## Adjusting pressure to reach a target lattice parameter c in Ni5AuSn6 (R-3)

This search finds the pressure that brings the lattice parameter c of Ni5AuSn6 (R-3) to 15.127 Å, with a tolerance of 0.020 Å. All runs were done with PBEsol in the unnamed plane-wave code. Keep in mind that the calculations are available at 0, 4, 8 and 12 GPa and at no other settings.

The first run, at 0 GPa, gives 15.240 Å.
The current value is too high, and pressure usually shortens the lattice parameters. This points to 4 GPa as the next setting. The run gives 15.116 Å.
That meets the target within the tolerance, which ends the search after two runs.